# Biaxial strain in the (110) plane as a handle on the volume per atom of BaS3 (P-42_1m)

Using PBEsol in Quantum ESPRESSO 7.5, we vary the biaxial strain in the (110) plane for BaS3 (P-42_1m) until its volume per atom comes to 22.66 Å³, within 0.05 Å³. We can run the calculations at -3, -2, -1 and 0 %, and at no other settings.

Our first run is at 0 %. It yields 23.79 Å³. So far the result is too high, and stretching a crystal usually gives it more volume. That points to -2 % as the next setting. It gives 23.05 Å³. A linear estimate from the last two runs puts the target near -3.1 %. We run at -3 %, the closest setting available, and get 22.69 Å³. That is within the tolerance, which ends the search after three runs.

The runs described above are listed here in the sequence in which they were done.

```
strain (%)  volume per atom (Å³)
0                          23.79
-2                         23.05
-3                         22.69
```